We look among 12 crystals that contain arsenic for one with an elastic constant C33 of 130 GPa, within 3 GPa. The elastic constant C33 is calculated with SevenNet-0 in SevenNet 0.13.0, one candidate after another. The following table gives the volume per atom for each candidate. All values come from earlier calculations.

<table>
<tr><th>candidate</th><th>structure</th><th>volume per atom (Å³)</th></tr>
<tr><td>PbAs2O6</td><td>P-31m</td><td>13.270</td></tr>
<tr><td>In2BAs3</td><td>P3m1</td><td>23.745</td></tr>
<tr><td>Al3SbAs2</td><td>P3m1</td><td>25.532</td></tr>
<tr><td>MgSnAs2</td><td>R3m</td><td>28.940</td></tr>
<tr><td>AlGa2SbAs2</td><td>P3m1</td><td>25.538</td></tr>
<tr><td>Ga3SbAs2</td><td>P3m1</td><td>25.678</td></tr>
<tr><td>Al2In2BiAs3</td><td>R3m</td><td>28.353</td></tr>
<tr><td>ScMn2AlAs</td><td>I4mm</td><td>15.767</td></tr>
<tr><td>Al4SbAs2P</td><td>R3m</td><td>24.200</td></tr>
<tr><td>In2AsP</td><td>P-4m2</td><td>27.742</td></tr>
<tr><td>GaIn4Bi3As2</td><td>I-4m2</td><td>34.091</td></tr>
<tr><td>BaFe2AsP</td><td>I4mm</td><td>19.078</td></tr>
</table>

To guide the choice, we rely on earlier results for crystals that contain arsenic: in these, a larger volume per atom is mostly found together with a lower elastic constant C33. Our first calculation is for AlGa2SbAs2, and the result is 93 GPa. The result lies below the target, and we therefore turn to a crystal with a smaller volume per atom: ScMn2AlAs, whose volume per atom is 15.767 Å³. It gives 128 GPa. With this value inside the tolerance, the search is complete after two runs, and this crystal is the one sought.